Our task is to locate the biaxial strain in the (001) plane that brings the volume per atom of CoSi (P2_13) to 10.87 Å³, within 0.02 Å³, by means of PBEsol calculations in VASP. Calculations are available only at the following settings: 0, +1.2, +2.4 and +3.6 %.

A first calculation at 0 % gives a value of 10.55 Å³. As the value found so far is too low and stretching a crystal usually gives it more volume, the search continues with +2.4 %. The result at this setting is 10.87 Å³. The result therefore meets the target within the tolerance. In total, two runs were needed.